**The formation energy across crystals of four elements and a match to the target**

To find which of 12 crystals of four elements has a formation energy within 0.100 eV/atom of −2.669 eV/atom, I calculated the candidates in turn with r2SCAN, using VASP 6.6.1. The mean atomic mass is already known for every candidate, and I list it below.

```
candidate             mean atomic mass (u)
ZrAlW2C4 (C2/m)                       66.7
AlIn3Ag4Se8 (C2)                      89.7
AlGaIn2Sb4 (Cm)                      101.7
Hf2ZnCuO6 (R3)                        58.2
TiMoSiGe (P-6m2)                      61.1
HfTi2Nb2N5 (R3m)                      53.0
Cu2AuPdSn2 (I4mm)                    111.3
CsRb3Pt2Cl12 (P-4m2)                  66.9
Ga4InSb3P2 (Imm2)                     82.1
ScBi2S4I (P4/mmm)                     89.8
AlGa2InP4 (R3m)                       50.6
Cs2LiLaF6 (Fm-3m)                     52.6
```

From what we already know about crystals of four elements, a higher formation energy usually comes with a higher mean atomic mass. That guided the next pick. First up was Cs2LiLaF6, at −3.572 eV/atom. Too low. Next I took CsRb3Pt2Cl12, whose mean atomic mass is higher (66.9 u), and got −1.483 eV/atom. Joining the last two results with a straight line, I expected the target at a mean atomic mass of roughly 58.8 u. So I took Hf2ZnCuO6 (58.2 u) and got −2.670 eV/atom. So this one fits, and I did not need to look further.